Using VASP 6.6.1 with PBEsol, we change the pressure for Zr2HfO6 (Immm) until its minimum direct gap lies within 0.01 eV of 3.69 eV. The available settings are 0, 4, 8, 12 and 16 GPa, and no others.

The first run, at 0 GPa, gives 3.58 eV. Since the first run, at an extreme setting, came out too low, the search can only move in one direction. 8 GPa is next and yields 3.67 eV. The step was in the right direction but fell short. Continuing to 16 GPa gives 3.76 eV. Since the runs at 8 GPa and 16 GPa bracket the target, we try 12 GPa in between and get 3.72 eV. Neither 8 GPa nor 12 GPa, two neighbouring settings, gives a result within the tolerance, although 3.69 eV lies between their results. 8 GPa comes closest with 3.67 eV. The interpolated setting is about 9.6 GPa.